We look for a crystal with a bulk modulus of 179.3 GPa within 6.0 GPa among 14 crystals that contain indium. Each candidate gets its own SevenNet-0 calculation in SevenNet 0.13.0.

Earlier calculations supply the mean nearest-neighbour distance for all candidates. We list them in the table below.

```
candidate         structure  mean nearest-neighbour distance (Å)
AlInGeSnO6               R3                                 1.99
MnInNiRh               Pmmm                                 2.68
Ga4InN5                 R3m                                 1.97
Y2Sc4AlIn3N10            C2                                 2.22
KInPd          half-Heusler                                 3.01
AlIn5Sb6                 Cm                                 2.82
InNi2AuBi              P3m1                                 2.64
AlInB2N4               P3m1                                 1.69
Al2GaIn2P5              R3m                                 2.42
Sc5In2N7               C2/m                                 2.25
ScGa2InS6                R3                                 2.46
Sr2InPO6              Fm-3m                                 1.99
In2CuSnO6             P-6m2                                 2.03
La2AlInO6               R-3                                 2.05
```

To choose candidates, we use a trend from earlier results: among crystals that contain indium, a larger mean nearest-neighbour distance mostly comes with a lower bulk modulus.

1. A first calculation for Y2Sc4AlIn3N10 yields 172.0 GPa.
2. Since the value is too low, we choose La2AlInO6, with a smaller mean nearest-neighbour distance of 2.05 Å, and obtain 148.2 GPa.
3. The result for La2AlInO6 moves away from the target, against the rule of thumb, so the mean nearest-neighbour distance is not all that counts. The search continues. Since the value is too low, we choose AlInB2N4, with a smaller mean nearest-neighbour distance of 1.69 Å, and obtain 177.8 GPa.

That matches the target 179.3 GPa within the tolerance, and the search stops at this crystal after three runs.